The question here is which pressure sets the change in volume per atom of Al3NiW (I4mm) to -4.6 %, within 0.2 %, and we answer it with PBE calculations in Quantum ESPRESSO 7.5. Only the settings 2.5, 5, 7.5 and 10 GPa are open to calculation.

The search begins at 10 GPa, where the result is -5.8 %.

A first result below the target at the outermost setting leaves only one direction open. The search therefore turns to 7.5 GPa and finds -4.5 %.

This is close enough to the target of -4.6 %, which ends the search after two runs.

For exactly -4.6 %, interpolation between the runs suggests about 7.69 GPa.